For Hf2Al3Au (R-3m), the biaxial strain in the (11-20) plane is varied until the volume per atom comes to 17.60 Å³, within 0.04 Å³. The calculations use vdW-DF-cx in SIESTA. No settings other than -1.2, 0, +1.2 and +2.4 % can be run.

The search begins at 0 %, which gives 17.29 Å³.

The result so far is too low, and stretching a crystal usually gives it more volume. This points to +1.2 %. Result: 17.58 Å³.

+1.2 % is the answer, with a result of 17.58 Å³.